# Search over biaxial strain in the (0001) plane for a target volume per atom of Zn2PBr (R3m)

At which biaxial strain in the (0001) plane does the volume per atom of Zn2PBr (R3m) reach 22.9 Å³, within 0.1 Å³? PBE+D3(BJ) calculations in GPAW 26.7.0 answer this. You can run the calculation at -1, 0, +1 and +2 %, but at no other setting.

The first run, at +1 %, gives 23.6 Å³. The current result is too high. Because stretching a crystal usually gives it more volume, the step goes to -1 %. It gives 22.9 Å³. The result is close enough to 22.9 Å³, and the search ends here.